**Locating the pressure at which BaTiO3 (R3m) attains a given lattice parameter c**

The aim was to find the pressure for which BaTiO3 (R3m) has a lattice parameter c of 6.896 Å, to a tolerance of 0.010 Å. Calculations were carried out with PBEsol in VASP 6.6.1. Runs are available at 0, 2.5, 5 and 7.5 GPa and at no other settings.

The first run was performed at 0 GPa and gave 6.923 Å.

The current result was too high, and given that pressure usually shortens the lattice parameters, the appropriate next setting was 2.5 GPa. This run returned 6.875 Å.

Although the target of 6.896 Å is bracketed by the results for 0 GPa and 2.5 GPa, two neighbouring settings, neither lies within the tolerance, so the search stops without a match. The closest result is 6.875 Å, obtained with 2.5 GPa. Interpolating linearly, the target would be reached at roughly 1.4 GPa.